Screening crystals of two elements for a target band gap

To find a crystal among 8 crystals of two elements with a band gap of 5.1 eV (within 0.2 eV), candidates were calculated one after another at the PBE level using the unnamed plane-wave code. From earlier calculations, the shortest interatomic distance is available for all candidates. These values are listed below.

```
candidate	structure	shortest distance (Å)
NaCl	rock salt	2.85
HfC	rock salt	2.33
AgI	zinc blende	2.87
BAs	zinc blende	2.08
KI	rock salt	3.59
SrO	rock salt	2.60
CoSi	P2_13	2.32
CsCl	CsCl type	3.64
```

For crystals of two elements, earlier results indicate that the band gap is mostly larger where the shortest interatomic distance is larger. We use this to guide the choice.

The search starts with BAs, which yields a band gap of 1.2 eV.

As the result is too low, AgI was taken next because of its larger shortest interatomic distance, 2.87 Å, and it gives 1.3 eV.

The value lies below the target, and the next candidate, CsCl, has a larger shortest interatomic distance of 3.64 Å. It yields 5.0 eV.

The search therefore ends with this crystal, which is the one that was sought.